## A worked search: density across crystals of three elements

Among 11 crystals of three elements, we look for a density of 7.746 g/cm³. Anything within 0.200 g/cm³ will do. The density comes from PBE calculations in the unnamed plane-wave code, done for one candidate after another. The table below lists the mean atomic mass of each candidate. These values are already known.

```
candidate	mean atomic mass (u)
Ti2PtTe2 (P6/mmm)	109
Sr2Hf2W (P3m1)	143
Zr2Ta3O2 (P-62m)	108
KAlAs3 (cubic perovskite)	58
Ga2BAs3 (I-4m2)	63
Al3BSb2 (Cmmm)	56
LiHf4Br2 (Immm)	126
Ge2SnTe3 (P3m1)	108
LuHfF (P-6m2)	124
Zr3SnSe (P4/mmm)	94
Mg3S2O (P4/mmm)	26
```

We can use a trend seen in crystals of three elements. Those with a higher mean atomic mass mostly have a higher density.

We start with LuHfF. The result is 8.449 g/cm³. Since the value exceeds the target, the next candidate should have a lower mean atomic mass. This is Ti2PtTe2, at 109 u, which yields 7.614 g/cm³. This crystal is the one we were looking for.